**Biaxial strain in the (001) plane and the band gap of SiGe2CN4O2 (P1): locating a target value**

Find the biaxial strain in the (001) plane for which the band gap of SiGe2CN4O2 (P1) equals 3.779 eV, within 0.010 eV. The calculations use PBEsol and run in VASP 6.6.1. The allowed settings are -3, -2, -1 and 0 %. We cannot run a calculation at any other setting.

Start with -1 %. The calculation returns 3.714 eV. The value is below the target. We do not yet know the direction. A second run at -3 % gives 3.817 eV. A linear estimate from the last two runs gives about -2.3 %. The nearest available setting is -2 %. There we get 3.777 eV. The result lies within the tolerance. We are done after three runs.